Problem: at which biaxial strain in the (111) plane does the density of K2ReBr6 (Fm-3m) reach 3.99 g/cm³, within 0.01 g/cm³? Calculations with PBE in VASP answer this. Runs can be carried out at -2, -1, 0, +1 and +2 % and at no other setting.

The first run, at -1 %, gives 4.15 g/cm³. The current result is too high. It is known that stretching a crystal usually lowers its density. The search therefore moves to +1 %, which yields 4.04 g/cm³. From the last two runs, a straight line puts the target near +1.9 %. Taking the closest setting, +2 %, gives 3.99 g/cm³. The tolerance is met, so no further run is needed.